Which of 14 crystals of space group P4/mmm gives an elastic constant C44 of 71 GPa? We accept results within 3 GPa. Calculations use MACE-MPA-0 in MACE, one candidate at a time.

For each candidate, the volume per atom is known from earlier calculations. The table lists these values.

```
candidate  volume per atom (Å³)
NbSnPb2O6                 14.03
NaYBiI                    32.92
HfAlCo2                   13.60
ScPb2AsO6                 13.08
Na2TaNbO6                 12.75
Sc2InCo                   18.91
GaCuO2                    10.47
YMgNO                     12.73
Cr2FeSnC                  12.07
FeCoNi6                   11.07
InCuPt2                   15.86
Sr2TiMnO6                 11.91
BaHfSO2                   18.30
Sr2TiNbO6                 12.99
```

In earlier results for crystals of space group P4/mmm, candidates whose volume per atom is larger mostly have an elastic constant C44 that is lower. We rely on this when choosing.

For HfAlCo2, the first candidate, we get 96 GPa. Too high. We move to a larger volume per atom and try BaHfSO2 (18.30 Å³). The result is 34 GPa. From a linear estimate, the target sits at a volume per atom of about 15.50 Å³. InCuPt2 (15.86 Å³) is the closest candidate left. We get 69 GPa. This crystal meets the target of 71 GPa within the tolerance. We stop here, after three runs.